## Selection among crystals that contain tin by shear modulus

To identify which of 9 crystals that contain tin has a shear modulus of 50 GPa within 1 GPa, we compute the shear modulus of individual candidates sequentially with LDA in CP2K 2026.2.

For each candidate, the formation energy has been determined in earlier calculations. These values are collected below.

\begin{tabular}{lrr}
\hline
candidate & structure & formation energy (eV/atom) \\
\hline
GeSn2C & P-4m2 & 0.6880 \\
SnSb & rock salt & 0.0131 \\
ZnCdSn2Sb4 & I-4 & -0.0111 \\
Sn2TeSeS2 & P3m1 & -0.3087 \\
SiGe4Sn5 & Cm & 0.0671 \\
GeSn5C6 & P31m & 0.7704 \\
La2SnPbO6 & R-3 & -2.5655 \\
Ge4Sn & I-4m2 & 0.0432 \\
La3Sn & Cu3Au type & -0.5120 \\
\hline
\end{tabular}

Within crystals that contain tin, a higher formation energy has mostly been found together with a higher shear modulus in previous results, and this observation informs which candidate is examined next.

The initial candidate, La2SnPbO6, returns a shear modulus of 42 GPa. This result is too low, so a crystal with a higher formation energy is chosen next: La3Sn, with a formation energy of -0.5120 eV/atom. It gives 26 GPa. The result for La3Sn moved away from the target, contrary to the rule of thumb, indicating that the formation energy is not the only factor. The search continues. With the result too low, SiGe4Sn5 is selected for its higher formation energy (0.0671 eV/atom). Its calculated value is 38 GPa. A linear estimate places the target at a formation energy of about 0.6462 eV/atom. Among the candidates still available, GeSn2C (0.6880 eV/atom) lies nearest and returns 50 GPa. Its result meets the target of 50 GPa, so this is the crystal that was looked for.